A screen of crystals with the Heusler structure by density of states near the Fermi level

Here the question is which of 8 crystals with the Heusler structure gives a density of states near the Fermi level of 1.2 states/eV per atom. A deviation of 0.1 states/eV per atom is allowed. The density of states near the Fermi level is calculated candidate by candidate, using PBE in CP2K. The crystal structures were relaxed beforehand with r2SCAN. For each candidate, the mean atomic mass is known in advance. It is shown below.

```
candidate,mean atomic mass (u)
AlCu2Ru,64
TiZnPt2,126
TiTaNb2,104
TiTaMo2,105
TiZnAg2,82
AlCu2Pt,87
ZrAlCu2,61
TiTaCu2,89
```

Earlier results for crystals with the Heusler structure show a trend. Those with a higher mean atomic mass mostly have a higher density of states near the Fermi level. This guides the choice. The search begins with AlCu2Ru. The density of states near the Fermi level is 0.6 states/eV per atom. This lies below the target. A higher mean atomic mass should help. AlCu2Pt is taken next, with a mean atomic mass of 87 u. The result is 0.3 states/eV per atom. AlCu2Pt shows the limits of the guide. Its result is further from the target. The mean atomic mass does not explain everything. The search goes on. We are below the target, so I chose TiTaMo2, which has a higher mean atomic mass (105 u). The calculation gives 1.2 states/eV per atom. The value lies within the tolerance. The crystal we wanted has been found.